At which pressure does CsPbBr3 (cubic perovskite) reach a minimum direct gap of 1.45 eV, within 0.02 eV? We settle this with PBE calculations done in ABINIT. The setup allows runs at 0, 0.5, 1 and 2 GPa only, and nothing in between.

Our first calculation was done at 0 GPa. It gives 1.79 eV. The first run already used the setting at the end of the range, and its value came out too high. Only settings on one side remain, so the next run used 0.5 GPa, which gave 1.71 eV. Taking a straight line through the last two runs, we expect the target near 2.12 GPa. The run at 2 GPa, the nearest setting available, gives 1.46 eV. That result falls inside the tolerance, and the search ends after three runs.